# Finding the pressure that gives ZrHf2TiO8 (Cm) a chosen effective electron mass

The aim here is an effective electron mass of 0.975 mₑ for ZrHf2TiO8 (Cm), to within 0.006 mₑ, by adjusting the pressure. Each trial is a calculation with PBEsol in Quantum ESPRESSO. The calculations can only be carried out at a fixed set of settings, namely 0, 2, 4 and 8 GPa.

At 0 GPa, the starting point, the result is 1.039 mₑ. The first run already used a setting at one end of the available range, and its result came out too high. That leaves only settings on one side to try, so the next run uses 4 GPa. It gives 0.972 mₑ. With this, the target of 0.975 mₑ is met within the tolerance, and no further runs are needed. Interpolated between the runs, the point of exactly 0.975 mₑ lies near 3.82 GPa.